# Search among point defects in crystals that contain selenium for a specified change in volume per atom

Which of 13 point defects in crystals that contain selenium has a change in volume per atom of 0.698 %, within 0.100 %? The change in volume per atom is calculated with PBE+D3(BJ) in GPAW 26.7.0, one candidate at a time. For each candidate, the distance to the site's neighbours from earlier calculations is given in the table below.

```
candidate  crystal structure                                            defect  mean distance to neighbours (Å)
GaTlSeS                 P3m1                         I-doped, cell of 32 atoms                           2.8137
SnSeS                   P3m1  25% P, +0.75% biaxial strain in the (0001) plane                           2.5968
W4Te3Se5                P3m1                                           16.7% I                           2.8482
Se                    P3_121                                           3.7% Br                           2.7058
Mo2Se3S                 P3m1                        Re-doped, cell of 24 atoms                           2.5148
TiSn3SeS7               P3m1                        Bi-doped, cell of 36 atoms                           2.7093
ZrSe2              CdI2 type  11.1% In, +1% biaxial strain in the (0001) plane                           2.7672
TaSnSe4                P-3m1                        As-doped, cell of 24 atoms                           2.6711
TaMoSe2S2              P-6m2                                            25% Sb                           2.7471
Ga3InSe3S               P3m1                        Cl-doped, cell of 32 atoms                           2.6129
TaWMo2Se8               P3m1                        Bi-doped, cell of 36 atoms                           3.0223
TaSe2               P6_3/mmc                         S-doped, cell of 24 atoms                           2.4552
Ga7InSe8                  Pm                                          6.25% Cl                           2.7532
```

Earlier results for point defects in crystals that contain selenium show that a larger distance to the site's neighbours mostly goes with a larger change in volume per atom. This is used to guide the choice of candidates.

1. The search is begun with As-doped TaSnSe4, for which -0.528 % is obtained.
2. Since the result is too low, a larger distance to the site's neighbours is required. The candidate Ga7InSe8 with 6.25% Cl (2.7532 Å) gives 0.023 %.
3. A straight line through the last two results puts the target at a distance to the site's neighbours of about 2.8538 Å. Of the candidates left, W4Te3Se5 with 16.7% I comes nearest, at 2.8482 Å. It gives 0.298 %.
4. A straight line through the last two results puts the target at a distance to the site's neighbours of about 2.9864 Å. Of the remaining candidates, Bi-doped TaWMo2Se8 comes nearest (3.0223 Å) and gives 0.646 %.

This is the crystal that was sought, and the search ends after four runs.